# Selecting from crystals that contain sodium by effective electron mass

Which of these 10 crystals that contain sodium has an effective electron mass of 0.136 mₑ, within 0.010 mₑ? We calculate the effective electron mass with r2SCAN+rVV10 in VASP 6.6.1, one candidate at a time. From earlier calculations we already know the band gap of every candidate. These values are collected in the following table.

\begin{tabular}{lrr}
\hline
candidate & structure & band gap (eV) \\
\hline
Na2CaH2Cl2 & P4/mmm & 3.13 \\
Na2AlGaS4 & I-4 & 3.78 \\
Na2Cu2TeSe & P4mm & 0.76 \\
Na2Se3 & Cmc2\_1 & 0.81 \\
RbNaTa2O6 & Amm2 & 2.63 \\
KNaTa2O6 & Amm2 & 2.68 \\
NaCNO & R3m & 4.94 \\
NaTa2AgO6 & Amm2 & 2.62 \\
NaMgBO3 & C2/c & 4.68 \\
NaSn2BiO6 & P4/mmm & 2.63 \\
\hline
\end{tabular}

Among crystals that contain sodium, a larger band gap has mostly gone with a larger effective electron mass in earlier results. This tells us where to look first.

1. For Na2AlGaS4, our first candidate, the calculation gives 0.312 mₑ.
2. The result is above the target, so the next candidate should have a smaller band gap. We take RbNaTa2O6, whose band gap is 2.63 eV, and get 0.424 mₑ.
3. This is a reminder that band gap is only a guide. The result for RbNaTa2O6 went the wrong way, and the search goes on. To bring the result down, we pick a crystal with a smaller band gap, namely Na2Cu2TeSe at 0.76 eV. The calculation gives 0.131 mₑ.

The answer is Na2Cu2TeSe: its 0.131 mₑ meets the target, and we needed three runs to find it.